What biaxial strain in the (110) plane puts the maximum atomic spin moment of TiCrN2 (P4/mmm) at 2.139 μB? Within 0.010 μB is good enough. We try settings one by one with LDA in SIESTA 5.4.2. The choices are -2.4, -1.2, 0, +1.2 and +2.4 %. Those are the only settings we can run.

At 0 %, the result is 2.007 μB. That's our starting point.

We're below the target. Which way to move? One run can't say. So we try -2.4 %, and get 1.846 μB.

A linear estimate from the last two runs says about +2.0 %. Closest available is +2.4 %. It gives 2.139 μB.

That is inside the tolerance. We end the search after three runs.